## Locating the target volume per atom in a screen of crystals that contain aluminium

The task is to find, among 10 crystals that contain aluminium, one with a volume per atom of 9.885 Å³ within 0.600 Å³. The volume per atom is calculated with PET-OMat-S in UPET, candidate by candidate. The mean atomic mass is available for all candidates:

| candidate | mean atomic mass (u) |
|---|---|
| AlCuO2 (R-3m) | 30.63 |
| Al2SbAs2P (Cm) | 59.42 |
| AlAuTe2 (I-42d) | 119.79 |
| Al2InSbP2 (I-4m2) | 58.75 |
| Mg2VAlO6 (Cc) | 22.25 |
| AlGa2BAs4 (Pm) | 59.62 |
| ZrHfAl2Pd2 (P-62m) | 89.42 |
| Y2AlN3 (P-3m1) | 41.14 |
| MnAl (CsCl type) | 40.96 |
| TiTaAl8Co2 (Imm2) | 46.88 |

The choice is guided by earlier results for crystals that contain aluminium: there, a higher mean atomic mass mostly means a larger volume per atom.

The first candidate is AlAuTe2, with a volume per atom of 30.892 Å³. This is too high, so next is a crystal with a lower mean atomic mass: AlCuO2, with 30.63 u. It gives 10.198 Å³. This is the crystal that was looked for, and the search ends.